Matching a set minimum direct gap within crystals that contain arsenic

For 12 crystals that contain arsenic, the question is which one has a minimum direct gap of 0.46 eV, give or take 0.09 eV. The minimum direct gap of each candidate is calculated in turn with HSE06 in VASP. Earlier calculations give the volume per atom for every candidate, as listed here.

| candidate | structure | volume per atom (Å³) |
|---|---|---|
| InAs | wurtzite | 28.4 |
| CaGaAsO | P6_3mc | 19.0 |
| Al2BAs3 | Imm2 | 19.5 |
| Al2Ga4As3P3 | P3m1 | 21.6 |
| B2SbAs | P-4m2 | 15.7 |
| Ba2TaAsO6 | Fm-3m | 14.1 |
| ZnGa4As4S | R3m | 22.3 |
| BaMg2AsP | P3m1 | 25.9 |
| Al8Ga2Sb5AsP4 | C2 | 24.8 |
| SrMg2AsP | P3m1 | 24.0 |
| Ga4As3P | P-43m | 22.2 |
| InCdAsTe | R3m | 31.5 |

The choice of candidates follows a pattern seen in earlier results for crystals that contain arsenic: a larger volume per atom mostly comes with a smaller minimum direct gap.

For Al2Ga4As3P3, the first candidate, the result is 1.85 eV. Since the value is above the target, a candidate with a larger volume per atom is chosen: InAs, at 28.4 Å³. Its result is 0.47 eV. InAs meets the target with 0.47 eV, close enough to 0.46 eV, after two runs.